Among 10 crystals that contain sodium, I want one whose formation energy is −0.716 eV/atom, within 0.100 eV/atom. I run SevenNet-l3i5 in SevenNet, one candidate after another. From previous calculations, the candidates have the following mean nearest-neighbour distances:

| candidate | structure | mean nearest-neighbour distance (Å) |
|---|---|---|
| NaAl2CuO4 | P-6m2 | 1.928 |
| Na2Sn2O5 | P4/mmm | 2.168 |
| Na2InPb | F-43m | 3.322 |
| NaSnS2 | R-3m | 2.793 |
| NaBiBr2F2 | P4mm | 2.640 |
| NaLaHf2O6 | Amm2 | 2.138 |
| NaLiNb4O10 | C2/m | 2.080 |
| NaLaZr2O6 | Pmm2 | 2.145 |
| Na2ZnSe2 | P2_1/c | 2.646 |
| NaMgF3 | Cmcm | 2.072 |

I rely on a trend seen in earlier results for crystals that contain sodium: a larger mean nearest-neighbour distance usually means a higher formation energy.

Starting with Na2Sn2O5: −1.489 eV/atom. Below target. The next choice is NaBiBr2F2, with a larger mean nearest-neighbour distance of 2.640 Å, giving −1.786 eV/atom. NaBiBr2F2 went the wrong way, contrary to the rule of thumb. The mean nearest-neighbour distance does not decide everything. The search goes on. With the result below the target, I move to Na2InPb, whose mean nearest-neighbour distance of 3.322 Å is larger. The calculation gives −0.159 eV/atom. Too high. Moving to a smaller mean nearest-neighbour distance, the next choice is NaSnS2 (2.793 Å), which yields −0.694 eV/atom. With −0.694 eV/atom, NaSnS2 meets the target. I needed four runs.